Which strain along a shortest lattice vector under uniaxial stress gives GeSe (single layer) an electron affinity of 3.70 eV, within 0.01 eV? Runs with LDA in CP2K settle the question. Calculations are available only at the following settings: 0, +0.75, +1.5 and +2.25 %.

A first run is made at 0 %. It gives 3.54 eV. Because the first setting lay at the limit of the range and the value came out too low, only one side is left to search. The run at +0.75 % gives 3.58 eV. The change was in the right direction but too small. Going on to +1.5 % gives 3.64 eV. The last two runs, joined by a straight line, meet the target at about +2.25 %. The run at +2.25 %, the nearest available, gives 3.70 eV. The result meets the target of 3.70 eV within the tolerance, so no further run is needed. The search took four runs.